At which biaxial strain in the (100) plane does the minimum direct gap of Si (Cmcm) reach 1.297 eV, to within 0.010 eV? We answer this with HSE06@PBE calculations in GPAW 26.7.0. The crystal structures were relaxed beforehand with PBEsol. The set of possible settings is limited to -1.5, 0, +1.5 and +3 %.

We start at 0 % and obtain 1.114 eV. This is too low, and one run does not tell us which way to go. A second run at +1.5 % gives 1.217 eV.

A linear estimate from the last two runs puts the target near +2.7 %. We run at +3 %, the closest setting available, and get 1.297 eV. That is within the tolerance, which ends the search after three runs.